Calculations at the PBE+D3(BJ) level in GPAW 26.7.0 were used to locate the strain along [1-100] under uniaxial stress at which GaInSeS (P-6m2) attains a minimum direct gap of 0.75 eV, to within 0.01 eV. Runs can be carried out only at -3, -2, -1 and 0 %, with no intermediate settings.

The search starts at 0 % with a result of 0.61 eV. With the first run placed at one end of the range of settings and its result too low, all remaining candidates lie on a single side. Among them, -2 % comes next, and it gives 0.75 eV. This agrees with the target of 0.75 eV within the tolerance, and the search therefore ends here.